I wanted to know at which strain along [001] under uniaxial stress the density of W3MoO12 (P4) reaches 6.16 g/cm³, within 0.01 g/cm³. I answered this with calculations using SevenNet-l3i5 in SevenNet. Calculations are possible at -3, -2, -1 and 0 % only, and at no other setting.

At 0 %, the first run gives 6.06 g/cm³. So far the value is too low. Since stretching a crystal usually lowers its density, I moved to -2 %, which gives 6.13 g/cm³. A straight line through the last two runs reaches the target at about -2.9 %. The nearest setting available is -3 %, which gives 6.16 g/cm³. That result lies close enough to the target of 6.16 g/cm³, and the search stops after three runs.